The question for Zr3HfO8 (I-42m) is this: at which biaxial strain in the (001) plane does its density come to 7.00 g/cm³, within 0.01 g/cm³? Calculations with PBE in VASP will tell us. We should keep in mind that runs are possible only at 0, +0.75, +1.5 and +2.25 %.

At +2.25 %, the first calculation gives a value of 6.75 g/cm³. So far the result is too low. Physics tells us that stretching a crystal usually lowers its density, and following that hint we move to +1.5 %, where the value comes out at 6.84 g/cm³. By a linear estimate from the last two runs, the target should lie at about +0.17 %. The run at 0 %, the nearest setting available, gives 7.00 g/cm³. Since this is within the tolerance of the target, the search ends at this point.